Target: a band gap of 1.4 eV (within 0.1 eV) among 8 crystals of space group P31m. Candidates are calculated one at a time with WC using Quantum ESPRESSO. All crystal structures are those relaxed with PBEsol before the present runs. Candidates listed with their known mean atomic mass:

| candidate | mean atomic mass (u) |
|---|---|
| Sc2AlIn3N6 | 45.45 |
| Hg3Pb3TeSe2S3 | 133.76 |
| GaIn5N6 | 60.66 |
| Cd3Hg3TeSe2S3 | 110.06 |
| AlGa3In2N6 | 45.82 |
| ScAl2In3N6 | 43.95 |
| Y3AlIn2N6 | 50.62 |
| Al5GaN6 | 24.06 |

In earlier results for crystals of space group P31m, those whose mean atomic mass is higher mostly have a smaller band gap. The selection follows this rule, restricted to crystals of space group P31m.

Al5GaN6 comes first and gives 3.6 eV. This is too high, so a crystal with a higher mean atomic mass is next: Cd3Hg3TeSe2S3, with 110.06 u. It gives 0.0 eV. Too low: the search moves to a lower mean atomic mass, choosing GaIn5N6 (60.66 u). The result is 0.0 eV. This is too low, so a crystal with a lower mean atomic mass is next: Sc2AlIn3N6, with 45.45 u. It gives 1.4 eV. The search stops here, since this crystal meets the target. Total: four runs.